# Using the share of Si replaced by Ti to reach a target lattice parameter a for HfSiC2 (P3m1)

Using LDA in GPAW, we will search for the share of Si replaced by Ti at which the lattice parameter a of HfSiC2 (P3m1) comes to 3.693 Å, allowing a deviation of 0.020 Å. In this tutorial, the only settings we can run are 0, 33.3, 66.7 and 100 %.

At 33.3 %, the first run comes out at 3.509 Å. That is too low. With only one run, we do not yet know which way to go, so a second run is made at 0 %. It gives 3.334 Å.

Using a straight line through the two latest results, the estimate is about 68 %. The closest setting we can use is 66.7 %, and it yields 3.625 Å. The last step went the right way but not far enough, so we go further, to 100 %. This gives 3.685 Å. Since this lies within the tolerance, no further runs are needed.